## Finding the pressure that gives Al2SbP (R3m) the wanted volume per atom

At what pressure does the volume per atom of Al2SbP (R3m) come to 23.156 Å³ (within 0.100 Å³)? To find out, we ran PBE+D3(BJ) calculations in CP2K. Runs can only be done at the following settings: 0, 2, 4 and 8 GPa.

Starting at 0 GPa, we get 24.385 Å³. Given that pressure lowers the volume per atom, and with the last value too high, the search moves on to 2 GPa. That run gives 23.695 Å³. A linear estimate based on the last two runs lands at about 3.6 GPa. The run at the nearest setting, 4 GPa, gives 23.093 Å³. The target of 23.156 Å³ is met within the tolerance, and the search ends here.